# Identifying which of the films that contain copper meets a set electron affinity

Calculations with PBE in VASP were run on one candidate at a time to find which of 12 films that contain copper had an electron affinity of 3.3 eV, within 0.1 eV. The following values of band gap, one per candidate, came from earlier calculations.

| candidate | crystal structure | film | band gap (eV) |
|---|---|---|---|
| MgTiCu2O4(010) | C2/m | 7.6 Å | 0.56 |
| InCuO2(11-20) | P6_3/mmc | 8.4 Å | 0.21 |
| CuAgAs2S2(100) | Pmn2_1 | 5.8 Å | 1.09 |
| CuAsS(010) | Pnma | 3.8 Å | 0.00 |
| CuAgCl2(11-20) | P3m1 | 7.9 Å | 1.35 |
| Cu3Ag2BrCl4(11-20) | R3m | 3.9 Å | 1.05 |
| Li5Zn7Cu2P7(110) | – | 14 Å, Cu at the surface | 0.58 |
| AlGaCu2O4(010) | C2/m | 7.4 Å | 0.85 |
| RbCuTe(100) | P4/nmm | 4.7 Å | 0.46 |
| InCuTe2(110) | I-42d | 8.9 Å | 0.71 |
| GaInCu2O4(11-20) | P-3m1 | 8.0 Å | 0.24 |
| CuI(10-10) | wurtzite | 11.1 Å | 1.44 |

Earlier results for films that contain copper showed that those with a larger band gap mostly had a smaller electron affinity. This guided the choice of candidates.

1. Starting with AlGaCu2O4(010), the result was 3.9 eV.
2. Since the last result exceeded the target, CuAgCl2(11-20) was tried next, as its band gap of 1.35 eV was larger. It gave 4.1 eV.
3. With CuAgCl2(11-20), the value went the wrong way despite the rule of thumb, so band gap was not the only factor. The search was continued. Since the last result exceeded the target, CuI(10-10) was tried next, as its band gap of 1.44 eV was larger. It gave 3.3 eV.

Its result lay close enough to the target of 3.3 eV, so this was the crystal that was looked for.